Calculations with PBEsol, run in the unnamed code, are used to find the pressure that brings the Drude plasma energy of MgCu2 (cubic Laves) to 7.64 eV, allowing 0.01 eV either way. The choice is limited, as the calculations can be carried out only at 0, 3, 6, 9 and 12 GPa.

The first run, at 0 GPa, gives 7.50 eV. The search began at an extreme setting, and the result came out too low. That leaves settings on one side only. Trying 6 GPa next gives 7.60 eV. A linear estimate from the last two runs points to roughly 8.4 GPa, so the next run is at 9 GPa, the nearest available, giving 7.64 eV. The result is within the tolerance, so the search finishes after three runs.

For reference, all the runs are gathered in the table that follows, in the order they were made.

| pressure (GPa) | Drude plasma energy (eV) |
|---|---|
| 0 | 7.50 |
| 6 | 7.60 |
| 9 | 7.64 |